Searching crystals that contain cadmium for a wanted Fermi velocity

I want to find which of 10 crystals that contain cadmium has a Fermi velocity of 2.899 ×10⁵ m/s, within 0.300 ×10⁵ m/s. I calculate the Fermi velocity for one candidate at a time with revTPSS in VASP 6.6.1.

I collected the mean nearest-neighbour distance of the candidates from earlier calculations:

```
candidate             mean nearest-neighbour distance (Å)
ScCdAg2 (Heusler)                                  2.8849
LaCd (CsCl type)                                   3.3559
CdTe (rock salt)                                   3.0210
CdSiN2 (R-3m)                                      1.8045
CdGeN2 (R-3m)                                      1.8789
CdPb (WC type)                                     3.2942
CdO (rock salt)                                    2.3652
CdBi2 (P6/mmm)                                     3.2232
Cd2Ge (antifluorite)                               2.7833
CdNiPt2 (C2/m)                                     2.6797
```

Among crystals that contain cadmium, a larger mean nearest-neighbour distance has mostly gone with a higher Fermi velocity in earlier results, so I let that guide the choice.

First run: CdBi2, with a Fermi velocity of 8.904 ×10⁵ m/s. That is too high, so next is a crystal with a smaller mean nearest-neighbour distance: CdO, at 2.3652 Å. It gives 2.273 ×10⁵ m/s. That is too low, so next is a crystal with a larger mean nearest-neighbour distance: CdNiPt2, at 2.6797 Å. It gives 3.253 ×10⁵ m/s. The search turns up nothing further. What I have so far, together with the rule behind the search, places the wanted mean nearest-neighbour distance between 2.3652 Å and 2.6797 Å. I have no untried candidate in that range. My closest result remains 3.253 ×10⁵ m/s, for CdNiPt2.